Picking a candidate from films that contain gallium by ionisation energy

Among 12 films that contain gallium, we want one whose ionisation energy is 5.975 eV, within 0.070 eV. The ionisation energy is calculated for each candidate in turn, with PBE in VASP. Earlier calculations give the following mean nearest-neighbour distance for each candidate.

| candidate | crystal structure | film | mean nearest-neighbour distance (Å) |
|---|---|---|---|
| GaIn3Sb4(010) | Cm | 9.2 Å | 2.778 |
| GaSb(110) | – | 13 Å, Sb at the surface | 2.681 |
| Ga4InSb5(11-20) | R3m | 6.7 Å | 2.705 |
| Al3GaO6(100) | – | 12 Å, Ga at the surface | 1.810 |
| Al2Ga3Sb3As2(11-20) | R3m | 8.5 Å | 2.570 |
| Ga2InSb3(010) | Imm2 | 20.2 Å | 2.714 |
| GaInS3(10-10) | R32 | 3.7 Å | 2.385 |
| Al3Ga2Sb4As(11-20) | R3m | 8.7 Å | 2.617 |
| Ga3SbAs2(010) | Imm2 | 6.3 Å | 2.525 |
| GaInAs2(11-20) | P3m1 | 4.2 Å | 2.483 |
| Ga3SbP2(010) | Imm2 | 12.2 Å | 2.426 |
| Ga2Te3(010) | Cc | 12.9 Å | 2.615 |

Earlier results for films that contain gallium show that a larger mean nearest-neighbour distance mostly goes with a lower ionisation energy. We use that to guide the choice.

Starting with Ga2InSb3(010), we get an ionisation energy of 4.458 eV.

Too low. Next is Ga3SbP2(010), whose mean nearest-neighbour distance is smaller at 2.426 Å, and it gives 4.545 eV.

The result is below target, so a smaller mean nearest-neighbour distance is called for. Al3GaO6(100) has 1.810 Å and comes out at 7.120 eV.

Above target, so on to GaInS3(10-10), where the mean nearest-neighbour distance is larger (2.385 Å). It gives 6.288 eV.

That wraps up the search. Going by the results so far and the rule we used to guide it, the crystal we want should have a mean nearest-neighbour distance between 2.385 Å and 2.426 Å, but none of the untried candidates falls in that range. The closest result was GaInS3(10-10)'s, at 6.288 eV.